**On the biaxial strain in the (110) plane required for a given density in Sn (I4_1/amd)**

At which biaxial strain in the (110) plane does the density of Sn (I4_1/amd) reach 6.97 g/cm³, within 0.01 g/cm³? This was determined by PET-OMat-S calculations in UPET 0.3.1. Results can be obtained at -0.5, 0, +0.5 and +1 %, but not at intermediate or further settings.

Starting at 0 %, the calculation returns 6.93 g/cm³. The result up to this point is too low. Given that stretching a crystal usually lowers its density, the setting -0.5 % is taken next, and it gives 6.96 g/cm³. This result is close enough to the target, within the stated tolerance, and the search ends at this point.